### Strain along [001] under uniaxial stress as a control on the minimum direct gap of Y2AlGa2InN6 (P1)

We want the minimum direct gap of Y2AlGa2InN6 (P1) at 3.61 eV, within 0.01 eV. Calculations with HSE06@PBE in GPAW tell us which strain along [001] under uniaxial stress achieves this. The structures come from an earlier relaxation with LDA. We restrict the search to -1.5, -0.75, 0, +0.75 and +1.5 %, since these are the only settings at which a run is possible.

A first calculation at +1.5 % gives 3.51 eV.

Our first choice is the setting at one end of the range, and the result is too low. Only one side is left to search. We continue with 0 %, which gives 3.61 eV.

We are now within the tolerance, so no further run is needed. The search takes two runs in total.